The aim was to find, among 9 crystals of space group Pm-3 that contain molybdenum, one whose shear modulus is 91 GPa to within 1 GPa, calculating candidates one after another with PET-OMAD-S in UPET 0.3.1. Earlier calculations provide the formation energy for the candidates, as summarised in the table.

| candidate | formation energy (eV/atom) |
|---|---|
| GaMo6P | −0.243 |
| PtMo6Si | −0.282 |
| AgPtMo6 | 0.120 |
| TiPtMo6 | −0.102 |
| Mo6SiGe | −0.288 |
| GaMo6As | −0.160 |
| PtRhMo6 | −0.058 |
| GaMo6Sb | −0.082 |
| GaMo6Bi | 0.130 |

Among crystals of space group Pm-3 that contain molybdenum, a higher formation energy has mostly gone with a lower shear modulus in earlier results, and this guides which candidate to try.

For GaMo6As, the first candidate, the shear modulus is 124 GPa. The result exceeds the target, so the next choice was AgPtMo6, with its higher formation energy of 0.120 eV/atom. It gives 91 GPa. The search ends with AgPtMo6, whose value of 91 GPa meets the target after two runs.